## Determination of the thickness of a film with (110) faces at which GaCuSe2 (I-42d) attains a target ionisation energy

The aim was to find the thickness of a film with (110) faces for which the ionisation energy of GaCuSe2 (I-42d) equals 5.048 eV to within 0.010 eV. To this end, PBEsol calculations were run with VASP 6.6.1. Only the settings 5.9, 9.8, 13.8 and 17.7 Å can be used for the runs.

At 13.8 Å, a value of 5.085 eV was obtained in the first run.

The first value lies above the target. To establish which way to proceed, a second run was carried out at 9.8 Å. The result was 5.178 eV.

The last step led away from the target. Accordingly, the next calculation was performed at 17.7 Å, on the other side, yielding 5.044 eV.

The tolerance is met, and the search is concluded with three runs in total.

The complete sequence of runs is given in the following table.

| thickness (Å) | ionisation energy (eV) |
|---|---|
| 13.8 | 5.085 |
| 9.8 | 5.178 |
| 17.7 | 5.044 |